The candidates are 11 crystals that contain oxygen, and the target is a Fermi velocity of 6.564 ×10⁵ m/s, within 0.100 ×10⁵ m/s. Calculations with r2SCAN in VASP treat them one at a time. The crystal structures had been relaxed beforehand with rev-vdW-DF2. Each candidate comes with a known mean atomic mass, listed here.

```
candidate	structure	mean atomic mass (u)
YAuO2	P4mm	79.47
CuSnO2	Pm	53.56
CuO	P4/nmm	39.77
MgCuO2	P4mm	29.96
TlAuO2	P4mm	108.34
GaAuO2	P4mm	74.67
InAuO2	P4mm	85.95
CsGaO2	P4/mmm	58.66
CuO	wurtzite	39.77
IrSO	P3m1	80.09
ZnCuO2	P4mm	40.23
```

The choice is guided by earlier results for crystals that contain oxygen: in these, a higher mean atomic mass mostly comes with a lower Fermi velocity. The first candidate is YAuO2, with a Fermi velocity of 2.300 ×10⁵ m/s. With the result below the target, the search moves to a lower mean atomic mass and takes CuO (P4/nmm) (39.77 u), which gives 5.036 ×10⁵ m/s. This is too low, so a crystal with a lower mean atomic mass is next: MgCuO2, with 29.96 u. It gives 6.543 ×10⁵ m/s. This crystal meets the target of 6.564 ×10⁵ m/s, so the search ends after three runs.